The target is a minimum direct gap of 0.786 eV for InSe (single layer), with a tolerance of 0.030 eV. The setting varied is biaxial strain in its plane, and each point is calculated with PBE in VASP. Runs are restricted to 0, +1.2, +2.4 and +4.8 %, with no intermediate settings possible.

We start at 0 % and obtain 1.464 eV. Since the first run, at the extreme setting, came out too high, the search can only move in one direction. +1.2 % comes next and gives 1.270 eV. A linear estimate from the last two points gives about +4.2 %. The closest setting available, +4.8 %, gives 0.785 eV. The tolerance is met, and the search concludes.